**Identifying a crystal with the target estimated Vickers hardness among crystals of two elements**

We search 9 crystals of two elements for an estimated Vickers hardness of 6.8 GPa, within 0.6 GPa, with one SevenNet-l3i5 calculation in SevenNet per candidate.

The bulk modulus of each candidate, known from earlier calculations, is listed below.

```
candidate    structure  bulk modulus (GPa)
Si3Sn5            P3m1                  52
SiSn              Pmma                  59
Ge3Sn            P-4m2                  56
Si3Ge7             R3m                  71
SiGe5             P2/m                  69
SiC        zinc blende                 196
Sn3N4            I-43d                  92
Si7C              Pmm2                  94
SiC           wurtzite                 216
```

Among crystals of two elements, a higher bulk modulus has mostly gone with a higher estimated Vickers hardness in earlier results. The choice is guided by this.

SiGe5 comes first and gives 4.8 GPa. This is too low, so a crystal with a higher bulk modulus follows: Sn3N4 (92 GPa), which gives 6.8 GPa. This crystal matches the target of 6.8 GPa within tolerance and is the one sought, found after two runs.